This search asks which biaxial strain in the (001) plane gives BaCu2S2 (I4/mmm) a volume per atom of 17.674 Å³, with a tolerance of 0.060 Å³. The answer comes from a series of calculations with PBEsol in VASP 6.6.1. Only -3, -1.5, 0, +1.5 and +3 % are available as settings for the runs, and any answer must be chosen from among them.

Our first calculation, at 0 %, yields 18.294 Å³. With a value that is too high, we can use what physics tells us to pick the next setting. In this case stretching a crystal usually gives it more volume, which points toward −3 %, and that setting gives 17.665 Å³. That result is close enough to the target, 17.674 Å³, and the search ends after two runs.